Calculations with HSE06 in VASP are used to determine the volume per atom at which the band gap of HfO2 (fluorite) equals 5.59 eV, within 0.03 eV. It is assumed that runs are possible at 9.991, 10.317, 10.534, 10.772, 10.786, 10.969, 11.039, 11.152, 11.295 and 12.406 Å³ and at no other settings.

At 10.534 Å³, the calculation yields 5.46 eV. A value below the target is obtained, and a second point is needed to see the trend. At 9.991 Å³, the result is 5.60 eV. The target of 5.59 eV is thus met within the tolerance, and the search is complete after two runs. From interpolation between the runs, the setting for exactly 5.59 eV is estimated to be about 10.0298 Å³.